The net spin moment per atom of FeCoNi (Imm2) as a function of the thickness of a film with (010) faces

A search was made for the thickness of a film with (010) faces at which the net spin moment per atom of FeCoNi (Imm2) equals 1.80 μB to within 0.01 μB, using PBEsol as implemented in VASP 6.6.1. Calculations are available only at 3.5, 5.3, 7 and 8.8 Å, so the search is confined to these settings.

A first run at 8.8 Å produces 1.67 μB. With the first run placed at one end of the range of settings and its result too low, the remaining candidates all lay on one side, and the following run, at 7 Å, gave 1.70 μB. Continuing in the same direction, the calculation at 3.5 Å gives 1.79 μB. That result falls within the tolerance, which brought the search to an end.